**Searching crystals that contain germanium for a chosen density**

We want to find, among 12 crystals that contain germanium, a crystal whose density is 5.760 g/cm³, allowing 0.200 g/cm³. The density is calculated for one candidate after another with PBE in VASP 6.6.1. The table below lists the known mean atomic mass of each candidate.

```
candidate	structure	mean atomic mass (u)
GeBr	rock salt	76.3
MgGe2N3	P3m1	35.3
Tl2Cu2GeTe	P-3m1	122.7
PtGe3	P4_2/nmc	103.2
PtGe	Pmma	133.9
MgGe2	R-3m	56.5
Ga2GeSe2	I4/mmm	74.0
PdRuGe3	cubic perovskite	85.1
BeGe2	P4_2/mmc	51.4
VGe3	P6/mmm	67.2
GeSn3Te4	R3m	117.4
Ge2SnN2	P-3m1	58.4
```

Earlier results for crystals that contain germanium show that those with a higher mean atomic mass mostly have a higher density, and this guides the choice.

Our first choice is MgGe2N3. The result is 4.578 g/cm³. Too low. The next candidate, MgGe2, has a higher mean atomic mass of 56.5 u and gives 4.374 g/cm³. The result for MgGe2 moved away from the target, against the rule of thumb, so the mean atomic mass is not all that counts. We continue with the search. Since the value is too low, we pick a candidate with a higher mean atomic mass. That is Ga2GeSe2, at 74.0 u, which yields 5.650 g/cm³. This is the crystal we were looking for, and the search ends here.